**Biaxial strain in the (0001) plane required for a given volume per atom of La2LuYO6 (P3m1)**

At which biaxial strain in the (0001) plane does the volume per atom of La2LuYO6 (P3m1) equal 14.75 Å³, within 0.02 Å³? MACE-MPA-0 calculations in MACE are used to answer this. Runs are available at -2.25, -1.5, -0.75 and 0 % and at no intermediate or further settings.

The first calculation is done at 0 % and gives 14.98 Å³. It is known that stretching a crystal usually gives it more volume. With the current value too high, this points to -0.75 % as the next setting. The run gave 14.87 Å³. A straight line through the last two runs reaches the target at about -1.57 %. The nearest available setting is -1.5 %, which gives 14.76 Å³. Since this is close enough to 14.75 Å³, the search is complete.